This section determines the pressure at which AlInSbP (Pmm2) has a mean nearest-neighbour distance of 2.531 Å, to within 0.001 Å, using AM05 calculations in SIESTA. I could run the calculations only at the following settings: 0, 0.5, 1 and 2 GPa.

At 0 GPa, the first calculation yielded 2.538 Å. The last result was too high, and because pressure usually brings the atoms closer together, the following run used 0.5 GPa. It returned 2.531 Å. Since this value lies within the tolerance, no further runs were needed, and the search took two runs in total.